The question here is what pressure brings the density of GaB5P2N4 (Cm) to 2.73 g/cm³, within 0.02 g/cm³. Runs with GFN1-xTB in tblite are used to find it. The data set contains runs for 0, 0.5, 1 and 2 GPa, and for no other settings.

The first setting tried is 0 GPa, and the result is 2.66 g/cm³.

The value so far is too low. Since pressure raises the density, the next run uses 1 GPa, which gives 2.80 g/cm³.

Following a straight line through the two most recent runs, the target would be met at roughly 0.50 GPa. At 0.5 GPa, the nearest setting, the result is 2.73 g/cm³.

The result is within the tolerance, so the search stops here.